A search of crystals that contain oxygen for a given density

The question in this section is which of 12 crystals that contain oxygen has a density of 4.55 g/cm³, to within 0.10 g/cm³. The density was calculated one candidate at a time with rev-vdW-DF2 in CP2K. For each candidate, the known mean atomic mass is shown in the table below.

| candidate | structure | mean atomic mass (u) |
|---|---|---|
| KNbO3 | cubic perovskite | 36 |
| ZrO2 | CdI2 type | 41 |
| SrTiO3 | cubic perovskite | 37 |
| GaCuO2 | P6_3/mmc | 41 |
| SrHfO3 | cubic perovskite | 63 |
| Mg2SnO4 | Imma | 33 |
| ZrTi3O8 | P-4m2 | 30 |
| CaSnO3 | R-3 | 41 |
| SrTiO3 | P4mm | 37 |
| Sr2TaAlO6 | Fm-3m | 48 |
| SrZrO3 | cubic perovskite | 45 |
| BAsO4 | I-4 | 25 |

For crystals that contain oxygen, earlier results suggest that a higher mean atomic mass usually goes with a higher density. This trend helped to decide which candidate to try next.

1. The search started with SrTiO3 (cubic perovskite), giving a density of 5.03 g/cm³.
2. The value is above the target, so the next candidate has a lower mean atomic mass. This is Mg2SnO4 (33 u), which gives 4.54 g/cm³.

This is within the tolerance, so this crystal is the one that was being looked for.